Which of these 13 crystals of space group Immm has a mean nearest-neighbour distance of 2.261 Å, within 0.030 Å? The mean nearest-neighbour distance is calculated with PET-OMat-S in UPET, one candidate at a time. We already have the mean atomic mass for all candidates, as shown here:

| candidate | mean atomic mass (u) |
|---|---|
| Al3CoPtRh | 73 |
| MgZr2TiBi2 | 112 |
| Ga2Co3Sn2 | 79 |
| Sr2MnO3 | 46 |
| ZrTi2Ta2N5 | 62 |
| Sn3SeS2 | 83 |
| GaSb | 96 |
| LiGe | 40 |
| TaNb2CN2 | 68 |
| Zr2Ti2VN5 | 40 |
| KNaCr2F8 | 27 |
| Zn2SnO3 | 50 |
| NiRu3 | 90 |

For crystals of space group Immm, earlier results point to a rule: a higher mean atomic mass usually means a larger mean nearest-neighbour distance. That guides the choice of candidates.

We start with Zn2SnO3, which gives 2.155 Å. That is too low, so next comes a crystal with a higher mean atomic mass: ZrTi2Ta2N5, at 62 u. It gives 2.175 Å. Since that is too low, we pick TaNb2CN2, whose mean atomic mass is higher at 68 u. Its result is 2.184 Å. Too low. We move to a higher mean atomic mass and try Al3CoPtRh (73 u), which gives 2.543 Å. We stopped here without finding a suitable crystal. Judging by the data collected and the rule that guided the choices, a mean atomic mass from 68 u to 73 u is what's needed. None of the candidates not yet computed sits in that window. The best we got was 2.184 Å, for TaNb2CN2.